Target: a maximum zone-centre phonon frequency without LO shift of 241.19 cm⁻¹ for RuAs2 (Pnnm), within 2.00 cm⁻¹. Variable: biaxial strain in the (001) plane. Method: MACE-MPA-0 in MACE. Runs can be made only at 0, +0.8, +1.6 and +2.4 %. Settings in between cannot be run.

The search begins at 0 %, with a result of 261.58 cm⁻¹. The first run used a setting at one end of the range. Its result was too high. Only settings on one side remain. The next run uses +0.8 % and gives 250.43 cm⁻¹. By a linear estimate the target lies near +1.46 %. The nearest setting available is +1.6 %. Result: 240.12 cm⁻¹. This lies within the tolerance. The search ends.